This search covered 10 oxygen interstitials in crystals that contain tin and sought a defect formation energy of -2.0 eV, within 0.2 eV. Each candidate was calculated individually with SevenNet-0 using SevenNet 0.13.0. For each candidate, the maximum shift of a host atom had been obtained in earlier calculations. These values are shown below.

```
candidate   crystal structure                            defect  max. shift of a host atom (Å)
Zn3CdSn2O8                 Pm  O interstitial, cell of 29 atoms                          0.617
Si3SnC4                   R3m  O interstitial, cell of 33 atoms                          0.479
Na2AuSn                 F-43m  O interstitial, cell of 33 atoms                          0.913
Hf2SnC               P6_3/mmc  O interstitial, cell of 33 atoms                          0.448
SnP                 rock salt  O interstitial, cell of 33 atoms                          0.559
Mg2SiSnO6                  R3  O interstitial, cell of 41 atoms                          0.686
SnO2                 P4_2/mnm  O interstitial, cell of 25 atoms                          0.744
Si5Sn                    P2/m  O interstitial, cell of 25 atoms                          0.589
SnSiO4                   Cmmm  O interstitial, cell of 25 atoms                          0.725
Si6Ge3Sn                 Imm2  O interstitial, cell of 31 atoms                          0.461
```

Candidates were chosen according to earlier findings for oxygen interstitials in crystals that contain tin, in which a larger maximum shift of a host atom mostly accompanied a higher defect formation energy. The calculation for the O interstitial in Mg2SiSnO6, the first candidate, yielded 2.2 eV. As the result was too high, the O interstitial in Hf2SnC followed, with a smaller maximum shift of a host atom of 0.448 Å. It gave -3.0 eV. Drawing a straight line through the last two results gave an estimated maximum shift of a host atom of about 0.494 Å. The closest remaining candidate was the O interstitial in Si3SnC4, with 0.479 Å, which gave -0.5 eV. A straight line through the last two results placed the target at a maximum shift of a host atom of about 0.460 Å. Of the remaining candidates, the O interstitial in Si6Ge3Sn came closest, with 0.461 Å, and gave -2.5 eV. The search terminated after four runs without identifying the wanted crystal. Its maximum shift of a host atom was constrained by the results and the guiding rule to lie between 0.461 Å and 0.479 Å, yet the untried candidates all lay outside this range. The result closest to it was -2.5 eV, obtained for the O interstitial in Si6Ge3Sn.